### Finding a crystal with a chosen lattice parameter c among crystals of space group R-3c that contain oxygen

Which of 11 crystals of space group R-3c that contain oxygen has a lattice parameter c of 13.39 Å, within 0.10 Å? We calculate the lattice parameter c with r2SCAN in GPAW, one candidate at a time. The following table gives the known mean atomic mass for every candidate.

| candidate | mean atomic mass (u) |
|---|---|
| ZnSiO3 | 28.29 |
| ZnGeO3 | 37.20 |
| MgGeO3 | 28.99 |
| TeO3 | 43.90 |
| YAlO3 | 32.78 |
| ZnCO3 | 25.08 |
| CaGeO3 | 32.14 |
| LaVO3 | 47.57 |
| V2O3 | 29.98 |
| CdCO3 | 34.48 |
| CaSiO3 | 23.23 |

Earlier results show that, for crystals of space group R-3c that contain oxygen, the lattice parameter c is mostly smaller where the mean atomic mass is higher. This is the rule we use to pick candidates.

First up is CdCO3. Its lattice parameter c is 16.28 Å. The value lies above the target, so we turn to LaVO3, whose mean atomic mass of 47.57 u is higher. It comes out at 13.43 Å. This crystal matches the target of 13.39 Å, so the search ends after two runs.